**Matching a wanted Debye temperature within a set of crystals that contain cadmium**

Which of 12 crystals that contain cadmium has a Debye temperature of 161.4 K, within 4.0 K? The Debye temperature is calculated for one candidate at a time, with PET-MAD-S 1.6 in UPET 0.3.1.

Earlier calculations report the mean nearest-neighbour distance for all candidates. The values are collected in the following table.

```json
[
  {"candidate": "CdSiB4", "structure": "Pmmm", "mean nearest-neighbour distance (Å)": 2.0159},
  {"candidate": "Zn3CdTe4", "structure": "P-43m", "mean nearest-neighbour distance (Å)": 2.6782},
  {"candidate": "Cs2CdPbBr6", "structure": "Fm-3m", "mean nearest-neighbour distance (Å)": 3.0416},
  {"candidate": "CdPd2Pt", "structure": "C2/m", "mean nearest-neighbour distance (Å)": 2.7801},
  {"candidate": "MgCd3", "structure": "Cu3Au type", "mean nearest-neighbour distance (Å)": 3.1034},
  {"candidate": "CdCu2SiSe4", "structure": "Aem2", "mean nearest-neighbour distance (Å)": 2.3599},
  {"candidate": "CdSiAs2", "structure": "R3m", "mean nearest-neighbour distance (Å)": 2.4064},
  {"candidate": "MgCd2Ag3", "structure": "P-3m1", "mean nearest-neighbour distance (Å)": 2.8685},
  {"candidate": "Zn3CdTe3S", "structure": "Pmm2", "mean nearest-neighbour distance (Å)": 2.5423},
  {"candidate": "CaCd2Sb2", "structure": "P-3m1", "mean nearest-neighbour distance (Å)": 2.9463},
  {"candidate": "MgCdTeSe", "structure": "P3m1", "mean nearest-neighbour distance (Å)": 2.6556},
  {"candidate": "Cd2SnS3", "structure": "P2_1/m", "mean nearest-neighbour distance (Å)": 2.7392}
]
```

Earlier results for crystals that contain cadmium show a trend. Those with a larger mean nearest-neighbour distance mostly have a lower Debye temperature. We use this to guide the choice. The search begins with MgCdTeSe. Its Debye temperature is 180.8 K. The value exceeds the target. Cd2SnS3, whose mean nearest-neighbour distance is larger at 2.7392 Å, is calculated next. It gives 271.7 K. Cd2SnS3 does not follow the rule of thumb. Its result lies further from the target, which shows that the mean nearest-neighbour distance is not all that counts. The search continues. Since the value is too high, we move to a larger mean nearest-neighbour distance. The candidate is MgCd3 (3.1034 Å), which gives 162.0 K. The value fits the target within the tolerance. The search ends after three runs.